We look for the share of P replaced by As that brings the lattice parameter a of B2PN (P3m1) to 2.90 Å (tolerance 0.01 Å), calculating with PBE in VASP 6.6.1. Calculations can be done at 0, 33.3, 66.7 and 100 % and at no other setting.

At 33.3 %, the result is 2.93 Å. The value is above the target. To see which way the setting acts, we try 100 % and get 3.02 Å. The linear estimate from the last two runs is about 11 %. The closest available setting is 0 %, and it gives 2.90 Å. Good enough. The search is finished.